### Selecting among crystals of space group R-3m that contain fluorine by density

The question to be answered is which of 11 crystals of space group R-3m that contain fluorine has a density of 5.4 g/cm³, within 0.1 g/cm³. The density is calculated for one candidate at a time with SevenNet-l3i5 in SevenNet. Values of mean atomic mass, already available for all candidates, are listed here.

| candidate | mean atomic mass (u) |
|---|---|
| BaSnF4 | 55 |
| RbBiF4 | 62 |
| SrSnF4 | 47 |
| CaSnF4 | 39 |
| CaPbF4 | 54 |
| Cs2NaCoF6 | 46 |
| LaOF | 58 |
| InCuF4 | 42 |
| LuSeF | 91 |
| LuOF | 70 |
| K2Na3F5 | 24 |

For crystals of space group R-3m that contain fluorine, earlier results indicate that the density is mostly higher where the mean atomic mass is higher. This trend is used in choosing the next candidate.

BaSnF4 is calculated first. The result is 4.9 g/cm³.

The value lies below the target. A candidate with a higher mean atomic mass is therefore needed, and RbBiF4, with 62 u, is calculated, giving 5.4 g/cm³.

Since the target of 5.4 g/cm³ is met within the tolerance, this crystal is taken as the answer.